We search 12 crystals that contain germanium for a Debye temperature of 321.2 K, within 20.0 K, and calculate the Debye temperature for one candidate at a time with PBE in GPAW 26.7.0. The following table shows the volume per atom of the candidates, which earlier calculations provide.

| candidate | volume per atom (Å³) |
|---|---|
| PtGe (CsCl type) | 16.220 |
| Sc3GaGe (Pm-3m) | 25.223 |
| GeSn (Pmma) | 29.976 |
| GeTe (NiAs type) | 27.465 |
| Si4GeSn (I-4m2) | 23.287 |
| Ge3N4 (Fd-3m) | 10.285 |
| GeC7 (P-43m) | 7.263 |
| ZnGeAs2 (P-4m2) | 23.474 |
| GeO2 (P4_12_12) | 15.716 |
| TiGeO4 (Cmmm) | 10.266 |
| SiGeSnO6 (P1) | 15.207 |
| SiGeSn2O8 (Immm) | 10.654 |

The choice follows a trend from earlier results. In crystals that contain germanium, the Debye temperature is mostly lower when the volume per atom is larger.

Our first calculation treats TiGeO4 and gives a Debye temperature of 743.1 K.

Because the result is too high, we move to a larger volume per atom and choose PtGe (16.220 Å³). Its result is 108.5 K.

A straight line through the last two results places the target at a volume per atom of about 14.224 Å³. Of the remaining candidates, SiGeSnO6 comes closest (15.207 Å³), and it gives 305.7 K.

This matches 321.2 K within the tolerance, so the search ends here after three runs.